Runs with PET-OMAD-S in UPET are to find the biaxial strain in the (010) plane at which the volume per atom of Ti2NbWO8 (P2/m) is 11.14 Å³, within 0.03 Å³. The settings are limited to -2, -1, 0, +1 and +2 %.

First run at 0 %: 10.88 Å³.

Stretching a crystal usually gives it more volume. With the value too low, this points to +2 %, which gives 11.14 Å³.

The target of 11.14 Å³ is met within tolerance, so the search stops here.